The task is to find, among 13 crystals of four elements, one with a minimum direct gap of 1.702 eV, within 0.100 eV. Candidates are calculated one by one with LDA in CP2K 2026.2. The crystal structures were relaxed beforehand with a different method, PBEsol. For each candidate the mean atomic mass is available in advance:

| candidate | mean atomic mass (u) |
|---|---|
| GeCN2O (P2_1) | 25.73 |
| Na5AlSe2S2 (P2_1) | 36.40 |
| LaSc2AlO6 (R3) | 35.18 |
| KYSn2O6 (I-42m) | 46.14 |
| ScIn2B3N6 (P31m) | 32.59 |
| Al2GaInN4 (P4/mmm) | 36.82 |
| NaYGe2O6 (P4/mmm) | 35.31 |
| Ge2SnTe2Se (P3m1) | 99.69 |
| La2CdSnO6 (P2_1/c) | 60.49 |
| Zn2GaPN4 (I-4) | 35.94 |
| YSc2In3N6 (Cm) | 50.61 |
| YScAl2N4 (P2/m) | 30.48 |
| KScZr2O6 (P4/mmm) | 36.25 |

Earlier results for crystals of four elements show a trend. Those with a higher mean atomic mass mostly have a smaller minimum direct gap. This guides the choice. First candidate: GeCN2O, giving 4.055 eV. Since the result is too high, the next candidate has a higher mean atomic mass. This is La2CdSnO6, with 60.49 u. Its result: 1.141 eV. Draw a straight line through the last two results. The target falls at a mean atomic mass of roughly 53.80 u. Next: YSc2In3N6 (Cm), with 50.61 u. It gives 1.415 eV. By a linear estimate the target lies at a mean atomic mass near 40.26 u. Among those left, Al2GaInN4 is closest (36.82 u). Its result: 2.149 eV. The last two results define a straight line. It meets the target near a mean atomic mass of 45.22 u. Closest left: KYSn2O6, at 46.14 u, giving 1.421 eV. The search ends without a match. The results so far and the search rule place the wanted mean atomic mass between 36.82 u and 46.14 u. No untried candidate has a mean atomic mass in that range. The closest result was that of KYSn2O6, at 1.421 eV.